This workflow searches for the isotropic strain that brings the energy above the undeformed crystal of AlN (zinc blende) to 60 meV/atom (tolerance 3 meV/atom). Each run is an r2SCAN calculation in the unnamed plane-wave code. No intermediate settings are available, as runs are limited to -3, -2.5, -2, -1.5, -1 and −0.5 %.

At −1 %, the initial run yields 6 meV/atom. Because the energy rises as the crystal is deformed further and the current value is too low, the workflow selects −2 % as the next setting. It returns 26 meV/atom.

Since the value has moved towards the target but not reached it, −2.5 % is tried next, with a result of 41 meV/atom. This moves towards the target without reaching it. Continuing in the same direction, −3 % gives 60 meV/atom. As this falls within the tolerance, the search is complete after four runs.